For La2ZnNiO6 (R-3), the strain along [0001] under uniaxial stress was sought at which the volume per atom equalled 12.032 Å³ to within 0.010 Å³. All runs used MACE-MPA-0 in MACE 0.3.16. Runs were possible only at -1.5, 0, +1.5 and +3 %.

A first calculation at 0 % returned 11.968 Å³.

The last result was too low. The next setting, +1.5 %, was chosen on the side indicated by the fact that stretching a crystal usually gives it more volume. It gave 12.034 Å³. This satisfied the target value, 12.032 Å³, within the tolerance. The search was stopped after two runs.